We seek the pressure at which the density of states near the Fermi level of RuPbP2 (R3m) comes to 0.57 states/eV per atom, within 0.01 states/eV per atom. Each run is a calculation with PBEsol in VASP. Runs are possible at 0, 2, 4, 6 and 8 GPa and at no other setting.

At 0 GPa, the calculation yields 0.67 states/eV per atom. The opening run sat at one end of the range of settings. Its value is too high. This leaves only the settings on one side. The search continues with 2 GPa, which yields 0.65 states/eV per atom. By a linear estimate, the target lies at about 10.0 GPa. The closest setting we can use is 8 GPa, which gives 0.57 states/eV per atom. This lies within the tolerance. The search ends here.